Among 13 crystals that contain silicon, which one has a minimum direct gap of 3.33 eV, within 0.10 eV? Calculations with r2SCAN+rVV10 in VASP 6.6.1 check one candidate at a time. All structures had been relaxed with r2SCAN first. That is a different method from the one used here. For every candidate, the mean atomic mass is already available:

| candidate | mean atomic mass (u) |
|---|---|
| Y12SiO20 (I23) | 42.9 |
| SnSiO4 (P2_12_12) | 35.1 |
| MgZnSi2As4 (I-4) | 55.7 |
| Si2GePbO8 (P3m1) | 38.7 |
| HfSi3C4 (P3m1) | 38.8 |
| ZrSi2GeO8 (P3) | 29.0 |
| Ca2SiO4 (P-3m1) | 24.6 |
| ZrSiSn2O6 (Amm2) | 45.3 |
| Si2SnN4 (Imma) | 33.0 |
| MgSiAs2 (I-42d) | 50.6 |
| SiGeSn2O8 (I-4) | 38.8 |
| Ca2SiO4 (P6_3mc) | 24.6 |
| MgSiN2 (R-3m) | 20.1 |

Among crystals that contain silicon, earlier results link mean atomic mass and minimum direct gap. A higher mean atomic mass mostly means a smaller minimum direct gap. We pick candidates on that basis. MgSiAs2 is calculated first. Its minimum direct gap is 1.47 eV. The result is below the target. We pick a crystal with a lower mean atomic mass. This is Si2GePbO8, at 38.7 u. It gives 1.31 eV. The rule of thumb did not hold for Si2GePbO8. Its result moved away from the target. The mean atomic mass is not all that counts. The search goes on. To go up, the next choice is Ca2SiO4 (P-3m1), whose mean atomic mass of 24.6 u is lower. It gives 4.86 eV. Linear estimate for the mean atomic mass: about 30.7 u. Nearest remaining candidate: ZrSi2GeO8, with 29.0 u. Result: 5.18 eV. ZrSi2GeO8 went the wrong way, against the rule of thumb. The mean atomic mass alone does not decide the result. We continue. We are above the target. We pick a crystal with a higher mean atomic mass. That is SnSiO4, with 35.1 u, and it gives 3.34 eV. This is the crystal we were looking for.